**Picking a crystal by its transverse speed of sound from crystals that contain platinum**

Which of 16 crystals that contain platinum has a transverse speed of sound of 2.428 km/s, within 0.060 km/s? We calculate the transverse speed of sound for one candidate at a time, with PET-OMat-S in UPET 0.3.1.

Earlier calculations give the volume per atom of each candidate:

```
candidate     structure  volume per atom (Å³)
MnFe3Pd2Pt2        P4mm                  14.2
Fe9Pt2Ge           Cmmm                  12.7
Ni2PdPt            P4mm                  13.2
NiPdPtRu           Pmmm                  13.9
PdPt3Ge4             Pm                  16.8
MnFeNi5Pt          Pmm2                  11.9
Zr3HfPt4Ge4       P-43m                  19.8
PdPt3        Cu3Au type                  15.5
HgPdPtTe3          C2/m                  25.5
Pd6Pt2SiGe7          Cm                  16.5
TaPt2Si3         Pmc2_1                  15.6
In2Pt            I4/mcm                  21.1
Mn2Co3Pt3          Pmm2                  13.1
PdPtGe               Pm                  15.7
Al6Ni2CuPt         P3m1                  14.8
CrPdPt3              Cm                  15.0
```

Earlier results show a rule for crystals that contain platinum: if the volume per atom is larger, the transverse speed of sound is mostly lower. The choice follows this rule. First comes In2Pt: 1.490 km/s. That is too low, so the next crystal should have a smaller volume per atom: PdPt3, with 15.5 Å³. It gives 1.500 km/s. Since the value is too low, the next candidate has a smaller volume per atom: MnFeNi5Pt with 11.9 Å³, giving 2.974 km/s. From the last two results, a linear estimate gives a volume per atom of about 13.2 Å³. We take Ni2PdPt, the nearest remaining crystal at 13.2 Å³, and get 2.340 km/s. Fitting a straight line to the last two points suggests a volume per atom of about 13.0 Å³. The candidate closest to that is Mn2Co3Pt3 (13.1 Å³): 2.418 km/s. That matches 2.428 km/s closely enough, and we have found our crystal.